### Target volume per atom for NiPt3Si2Ge2 (Pm) and the strain along [010] under uniaxial stress that gets there

We want the strain along [010] under uniaxial stress that brings the volume per atom of NiPt3Si2Ge2 (Pm) to 15.43 Å³, give or take 0.01 Å³. Calculations with PBE, run in VASP 6.6.1, are used to find it. Runs can only be done at 0, +1.2, +2.4 and +3.6 %. Nothing in between is available.

First run at 0 %: 15.37 Å³.

Because stretching a crystal usually gives it more volume, and the current value is too low, +2.4 % is the setting to try next. It gives 15.48 Å³.

Drawing a straight line through the last two points puts the target near +1.3 %. We run the nearest available setting, +1.2 %, and get 15.42 Å³.

Inside the tolerance, so no further runs are needed. Three runs in all.